At which biaxial strain in the (001) plane does the band gap of In2SeS (Pm) come to 0.251 eV, within 0.030 eV? This was determined from PBE+D3(BJ) calculations in VASP. Only a fixed set of settings can be used for the runs, namely -2.4, -1.2, 0 and +1.2 %.

A first calculation was made at 0 %, giving 0.488 eV.
Because the value lies above the target and the direction is unknown after one run, a run at +1.2 % followed. It gives 0.271 eV.
This falls within the tolerance, so the search is complete after two runs.